### Adjusting biaxial strain in the (001) plane to reach a target minimum direct gap in HBr (Cmc2_1)

To find the biaxial strain in the (001) plane at which HBr (Cmc2_1) has a minimum direct gap of 5.059 eV within 0.006 eV, runs at several settings are calculated with r2SCAN in Quantum ESPRESSO. All structures used here had previously been relaxed with r2SCAN+D3(BJ). Calculations are available only at -2.4, -1.2, 0, +1.2 and +2.4 %.

A first run at 0 % yields 5.128 eV. As the value exceeds the target and the direction is not yet known, the next run is at -2.4 %. It gives 5.061 eV. Since the value is now within the tolerance, no further runs are needed. The search took two runs in all.